Calculations with PBE in VASP are used to find at which pressure the volume per atom of Ba2NbSnO6 (P4/mmm) comes to 14.8 Å³, within 0.1 Å³. Runs are possible only at 0, 5, 10 and 15 GPa.

The search begins at 15 GPa, which gives 13.3 Å³.

The last result is too low, and pressure lowers the volume per atom. The next setting is 10 GPa. It yields 13.7 Å³.

A straight line through the last two runs reaches the target at about -3.8 GPa. The nearest available setting is 0 GPa. It gives 14.8 Å³.

The target is met within the tolerance, and the search is complete.